# Locating a prescribed longitudinal speed of sound within crystals of the Cu3Au type

The aim is to find, among 12 crystals of the Cu3Au type, one with a longitudinal speed of sound of 3.91 km/s, within 0.07 km/s. Candidates are calculated one after the other with PET-OMat-S in UPET.

Earlier calculations give the mean nearest-neighbour distance of each candidate:

```
candidate  mean nearest-neighbour distance (Å)
PdPt3                                   2.7981
FeCo3                                   2.5010
Zr3Hf                                   3.1929
YPd3                                    2.9173
CoIr3                                   2.6825
Co3Pt                                   2.5820
LaPd3                                   2.9911
Co3Mo                                   2.5324
LaPb3                                   3.5232
Co3Ge                                   2.5230
ScPd3                                   2.8333
Cd3Mo                                   2.9981
```

For crystals of the Cu3Au type, earlier results link a larger mean nearest-neighbour distance to a lower longitudinal speed of sound in most cases. Candidates are chosen with this in mind.

1. Run 1: Co3Pt, with a longitudinal speed of sound of 4.46 km/s.
2. This is too high, so the next candidate has a larger mean nearest-neighbour distance: PdPt3, with 2.7981 Å. It gives 3.89 km/s.

The search ends with this crystal.